What biaxial strain in its plane gives Bi5SbTe8Se (single layer) the electron affinity we are after

We set out to find which biaxial strain in its plane gives Bi5SbTe8Se (single layer) an electron affinity of 4.32 eV, within 0.03 eV, by calculating with revPBE+D3(BJ) in PySCF. The crystal structures had already been relaxed with r2SCAN before these calculations were made. The choice is limited, as the calculations can be carried out only at -2, -1, 0, +1 and +2 %.

Starting at 0 %, we obtain 4.47 eV. Too high, then. Since one result says nothing about the direction of change, a further run follows at -1 %, producing 4.31 eV.

This falls within the tolerance of the target, and the search ends after two runs. Between the runs, an interpolation puts exactly 4.32 eV at about -0.94 %.